## Search over pressure for a target mean nearest-neighbour distance in MgGaAgPt (F-43m)

For MgGaAgPt (F-43m), we searched for the pressure at which the mean nearest-neighbour distance equals 2.6929 Å to within 0.0020 Å, using PBEsol as implemented in Quantum ESPRESSO. The setting can take only the values 0, 2, 4 and 8 GPa, and no other values were available for the calculations.

A first run at 2 GPa gives 2.7282 Å. At this point the value is too high. It is known that pressure usually brings the atoms closer together. Following this, we chose 4 GPa, which gives 2.7153 Å. The linear estimate based on the last two runs is about 7.5 GPa. At 8 GPa, the nearest setting available, the result is 2.6922 Å. This meets the target of 2.6929 Å: the run at 8 GPa gives 2.6922 Å. The search needed three runs.